Goal: among 13 films that contain zirconium, one with an ionisation energy of 5.39 eV, within 0.10 eV. I run r2SCAN in VASP on the candidates one after the other. Here is the band gap of each candidate, as known from earlier work:

```
candidate         crystal structure    film  band gap (eV)
Zr2TaSiC4(11-20)               P3m1   6.8 Å           0.22
ZrO2(110)                  I4_1/amd   5.7 Å           4.41
BaZrS3(100)                    Pnma  10.6 Å           1.28
ZrSeO(100)                   P4/nmm   5.5 Å           1.15
BaZrO3(100)                  I4/mcm  11.9 Å           4.03
Zr2HfTiO8(010)                 Cmmm  10.3 Å           1.89
ZrSiC2(11-20)                   R3m   9.9 Å           0.97
ZrHf3O8(100)                   Cmmm  10.3 Å           3.10
ZrS2(100)                    Pca2_1   6.4 Å           1.51
Zr2HfS6(11-20)                P-3m1   4.7 Å           0.63
ZrSe2(100)                   Pca2_1  13.3 Å           1.12
ZrGeO4(010)                  P2_1/c   7.0 Å           3.37
Cs2ZrI6(111)                  Fm-3m   6.7 Å           2.34
```

For films that contain zirconium, earlier results suggest that when the band gap is larger, the ionisation energy is mostly higher as well. That guides my next pick. First run: Zr2TaSiC4(11-20), with an ionisation energy of 3.40 eV. Too low. I moved to Cs2ZrI6(111), whose band gap is larger (2.34 eV), and got 6.00 eV. A straight line through the last two results puts the target at a band gap of about 1.84 eV. Among those left, Zr2HfTiO8(010) comes nearest (1.89 eV), and it gives 7.05 eV. With Zr2HfTiO8(010) the result got further from the target, so the band gap alone does not decide it. To bring the value down I chose Zr2HfS6(11-20), whose band gap of 0.63 eV is smaller. Its result is 5.41 eV. This is within tolerance, so the search ends here after four runs.